# Finding the strain along [0001] under uniaxial stress that gives Zn2TeS (R3m) its target volume per atom

This part of the work searches over strain along [0001] under uniaxial stress for Zn2TeS (R3m) until its volume per atom matches 23.77 Å³ to within 0.01 Å³, using PET-MAD-S 1.6 calculations in UPET 0.3.1. For now, the set of settings we can run is limited to -1.5, -1, -0.5 and 0 %.

First up is the run at −1 %, which gives 23.83 Å³.

So far the result is too high. Since stretching a crystal usually gives it more volume, we moved to −1.5 % next, and that gave 23.77 Å³.

We are now within the tolerance of the target, so no further runs are needed. In total the search took two runs.